Using r2SCAN in VASP 6.6.1, we look for the biaxial strain in the (10-10) plane that brings the density of La5AgPb3 (P6_3/mcm) to 7.904 g/cm³, within 0.010 g/cm³. What we have to work with is a fixed set of settings, namely 0, +0.8, +1.6 and +2.4 %.

Beginning at 0 %, the result is 8.057 g/cm³.

What we have so far is too high. Physics helps here: stretching a crystal usually lowers its density. Following that, the next setting is +0.8 %, and it gives 7.981 g/cm³.

Following a straight line through the last two results lands us near +1.61 %. Running at the closest setting, +1.6 %, we get 7.906 g/cm³.

This lands close enough to 7.904 g/cm³, so we are done after three runs.